## Screening crystals that contain platinum for a target transverse speed of sound

From a set of 11 crystals that contain platinum, a crystal with a transverse speed of sound of 2.903 km/s is sought, with a tolerance of 0.070 km/s. The transverse speed of sound is computed for one candidate at a time using PBEsol in VASP 6.6.1. The table below lists the previously calculated volume per atom for each of the candidates.

| candidate | volume per atom (Å³) |
|---|---|
| Cs2PdPt2S4 (C2/m) | 26.270 |
| Al2NiPt (P4/mmm) | 13.024 |
| PtSnO4 (P2/m) | 11.471 |
| LuY3Pt4Sb4 (P-43m) | 22.988 |
| Fe2NiPt (Pmmm) | 12.162 |
| Pt3Rh (Cu3Au type) | 14.632 |
| PtBi2 (I4/mmm) | 24.342 |
| TaAg2Pt2 (Cm) | 15.847 |
| Au8Pt (I4/mmm) | 16.743 |
| Fe6CoPt (P4/mmm) | 11.776 |
| Ni2PtSi4 (R-3m) | 13.500 |

In earlier results for crystals that contain platinum, those with a larger volume per atom have mostly shown a lower transverse speed of sound. The search makes use of this relation when selecting candidates.

1. The search begins with Cs2PdPt2S4. Its transverse speed of sound is calculated to be 1.261 km/s.
2. Being below the target, this result points to a crystal with a smaller volume per atom. Pt3Rh, whose volume per atom is 14.632 Å³, gives 2.236 km/s.
3. As the result is too low, a candidate with a smaller volume per atom is taken next. For PtSnO4 (11.471 Å³), the calculation gives 3.139 km/s.
4. The straight line through the two latest results reaches the target at a volume per atom near 12.297 Å³. Fe2NiPt, whose volume per atom of 12.162 Å³ is the closest among those left, gives 2.821 km/s.
5. This is too low, so a crystal with a smaller volume per atom is chosen next: Fe6CoPt, with a volume per atom of 11.776 Å³. It gives 2.947 km/s.

This crystal meets the criterion, and no further candidates need to be examined.